# The maximum atomic spin moment of films with (100) faces that contain carbon and a search for a target value

Which of 8 films with (100) faces that contain carbon has a maximum atomic spin moment of 1.43 μB, within 0.10 μB? Calculations in VASP 6.6.1 with PBE answer this, one candidate after another. The following table lists the density of states near the Fermi level of the candidates. Each value is taken from earlier calculations.

```
candidate       crystal structure                    film  DOS within 0.2 eV of the Fermi level (states/eV per atom)
Fe7Ru2C3(100)                   –  8 Å, Ru at the surface                                                       0.92
Fe7Co2C3(100)                   –  8 Å, Co at the surface                                                       0.90
NbCr3C4(100)                 C2/m                   9.6 Å                                                       0.67
Fe7Os2C3(100)                   –  8 Å, Os at the surface                                                       0.97
Fe3C(100)                    Pnma                  10.0 Å                                                       0.86
SrCo2SeC(100)                I4mm                   5.4 Å                                                       0.63
CrTeC(100)                 Pmn2_1                   8.5 Å                                                       0.38
TiTa3NbC5(100)                  –  9 Å, Ti at the surface                                                       0.37
```

Earlier results for films with (100) faces that contain carbon help here. In them, density of states near the Fermi level and maximum atomic spin moment mostly increase together. The choice of candidate follows from this. The first candidate is TiTa3NbC5(100). Its maximum atomic spin moment comes out at 0.23 μB. The result is too low. The search moves to a higher density of states near the Fermi level. The next candidate is SrCo2SeC(100), at 0.63 states/eV per atom. It yields 0.27 μB. The value lies below the target. So the next candidate should have a higher density of states near the Fermi level. We take Fe7Co2C3(100), whose density of states near the Fermi level is 0.90 states/eV per atom. The result is 2.77 μB. The result is too high. The search moves to a lower density of states near the Fermi level. The next candidate is NbCr3C4(100), at 0.67 states/eV per atom. It yields 1.50 μB. This is within the tolerance of the target. This crystal is the one we were looking for.